For 12 crystals with the cubic perovskite structure, LDA calculations in Elk determine the minimum direct gap one crystal at a time until one matches 3.8 eV within 0.1 eV. The calculations start from structures already relaxed with PBEsol. The table below lists the mean atomic mass of each candidate, which is already known.

\begin{tabular}{lr}
\hline
candidate & mean atomic mass (u) \\
\hline
CsCdCl3 & 70.33 \\
PbZrO3 & 69.28 \\
CsHgF3 & 78.10 \\
BaZrO3 & 55.31 \\
SrHfS3 & 72.46 \\
CsCaF3 & 46.00 \\
CaZrO3 & 35.86 \\
BaTiO3 & 46.64 \\
SrTiO3 & 36.70 \\
SrZrO3 & 45.37 \\
CsGeI3 & 117.25 \\
SrHfO3 & 62.82 \\
\hline
\end{tabular}

The search draws on a trend from earlier results: crystals with the cubic perovskite structure with a higher mean atomic mass mostly have a smaller minimum direct gap. CsHgF3 comes first and gives a minimum direct gap of 2.5 eV. To raise the value, the next candidate is SrHfO3, with a lower mean atomic mass of 62.82 u. It gives 3.8 eV. This crystal meets the target, and the search ends.